The search looks among 9 arsenic-doped crystals that contain phosphorus for one with a gap between filled and empty levels of 0.700 eV, to within 0.060 eV. Candidates are calculated one after the other with PBE in the unnamed plane-wave code. For each candidate, the distance to the site's neighbours is already known from earlier calculations:

<table>
<tr><th>candidate</th><th>crystal structure</th><th>defect</th><th>mean distance to neighbours (Å)</th></tr>
<tr><td>SnP2O7</td><td>P-1</td><td>As-doped, cell of 40 atoms</td><td>2.2768</td></tr>
<tr><td>AlGa2In2P5</td><td>I-4m2</td><td>As-doped, cell of 50 atoms</td><td>2.6099</td></tr>
<tr><td>InTlP2S7</td><td>C2</td><td>As-doped, cell of 33 atoms</td><td>2.2055</td></tr>
<tr><td>Ga2InP3</td><td>Cm</td><td>As-doped, −3.6% biaxial strain in the (11-20) plane, cell of 24 atoms</td><td>2.4893</td></tr>
<tr><td>GaAlP2</td><td>R3m</td><td>As-doped, cell of 28 atoms</td><td>2.4417</td></tr>
<tr><td>SiP</td><td>–</td><td>As-doped, sheet, cell of 36 atoms</td><td>2.3885</td></tr>
<tr><td>In2PN</td><td>P-4m2</td><td>As-doped, cell of 32 atoms</td><td>2.5832</td></tr>
<tr><td>MgCdPI</td><td>P3m1</td><td>As-doped, −1% biaxial strain in the (0001) plane, cell of 36 atoms</td><td>2.5651</td></tr>
<tr><td>Ga5InP6</td><td>Cm</td><td>As-doped, cell of 24 atoms</td><td>2.4960</td></tr>
</table>

In earlier results for arsenic-doped crystals that contain phosphorus, distance to the site's neighbours and gap between filled and empty levels have mostly moved in opposite directions, a larger distance to the site's neighbours going with a smaller gap between filled and empty levels. This helps decide which candidate to try.

The calculation for As-doped MgCdPI, the first candidate, gives 0.360 eV.

The value falls short of the target. Next is As-doped Ga2InP3, which has a smaller distance to the site's neighbours (2.4893 Å), and it gives 0.717 eV.

Since the value is within the tolerance, this crystal is the answer, and no further crystals need to be checked.